### Finding a crystal with a set formation energy among crystals of space group Pmm2 that contain ruthenium

Question: which of 10 crystals of space group Pmm2 that contain ruthenium reaches a formation energy of 0.15 eV/atom, within 0.02 eV/atom? I compute candidates one by one using PBE in the unnamed plane-wave code.

The table shows the mean atomic mass, which is known for all candidates.

| candidate | mean atomic mass (u) |
|---|---|
| CuAuPtRu | 139.2 |
| PtRu11 | 108.9 |
| Co2NiRuSi8 | 41.9 |
| IrRu11 | 108.7 |
| Pd2PtRuSi8 | 61.1 |
| RhRu5 | 101.4 |
| Co5Ru3Si2Ge2 | 66.6 |
| NiRu11 | 97.5 |
| Co2PdRuSi8 | 45.8 |
| Co2PtRuSi8 | 53.2 |

Within crystals of space group Pmm2 that contain ruthenium, earlier results link a higher mean atomic mass to a higher formation energy in most cases. I let this steer the search. Starting with Co2PtRuSi8, I obtain -0.41 eV/atom. Since the value falls short, I move to a higher mean atomic mass and choose CuAuPtRu (139.2 u). The result is 0.14 eV/atom. It matches the target of 0.15 eV/atom, and I stop after two runs.